The task is to find the thickness of a film with (110) faces at which the band gap of BaS (rock salt) reaches 1.71 eV, within 0.05 eV. We answer this with WC calculations in GPAW. The crystal structures had been relaxed with LDA before these calculations. You can pick from 4.4, 8.9, 13.3 and 17.8 Å, and no other settings are possible for the runs.

The first setting is 8.9 Å, which gives 2.02 eV.

The value is above the target, but from a single run we cannot tell the direction. A second run at 17.8 Å gives 1.59 eV.

With the target between the results at 8.9 Å and 17.8 Å, the next setting is 13.3 Å, which gives 1.71 eV.

That is close enough to 1.71 eV, and the search ends after three runs.